Among 11 crystals of four elements, we want one whose effective hole mass is 0.481 mₑ, within 0.050 mₑ. The effective hole mass comes from PBE calculations in VASP 6.6.1, one crystal at a time. Before these calculations, the structures were relaxed with a different method, LDA.

For each candidate, the minimum direct gap is known from earlier work. Here are the values.

| candidate | structure | minimum direct gap (eV) |
|---|---|---|
| Al4InBN6 | P3m1 | 1.4 |
| Al4GaInN6 | P3m1 | 1.6 |
| TiSnPb2O6 | Pmm2 | 2.5 |
| ScGaInN3 | C2/m | 1.9 |
| MgZn3Be2Se6 | P31m | 2.3 |
| BeGaAgS3 | P-1 | 2.2 |
| SiSnCO6 | P2 | 3.0 |
| MgZn3Pb2Se6 | P31m | 0.7 |
| MgZn3Hg2Se6 | P31m | 0.7 |
| Cd4HgSeS4 | I-4m2 | 0.7 |
| AlGaSbAs | P3m1 | 0.4 |

We use a trend from earlier results. In crystals of four elements, a larger minimum direct gap usually comes with a larger effective hole mass.

1. We start with AlGaSbAs. Its effective hole mass comes out as 0.155 mₑ.
2. This falls short. We try MgZn3Pb2Se6, with a larger minimum direct gap of 0.7 eV. It gives 0.454 mₑ.

The search ends here, after two runs. This is the crystal we looked for.